**Finding the strain along [001] under uniaxial stress that gives TeO2 (P4_12_12) a target transverse strain**

At which strain along [001] under uniaxial stress does the transverse strain of TeO2 (P4_12_12) reach 0.5 %, within 0.1 %? You answer this with PBEsol calculations in Quantum ESPRESSO. For this task, you pick your runs from -2, -1, +1 and +2 % and from nothing else.

At +2 %, the first calculation yields -0.4 %. The current value is too low. From physics we know that a crystal that is stretched in one direction usually shrinks across it, so -1 % is the sensible next choice. It yields 0.2 %. A straight line through the last two runs reaches the target at about -2.5 %. The nearest available setting is -2 %, which gives 0.5 %. With this result the search is complete.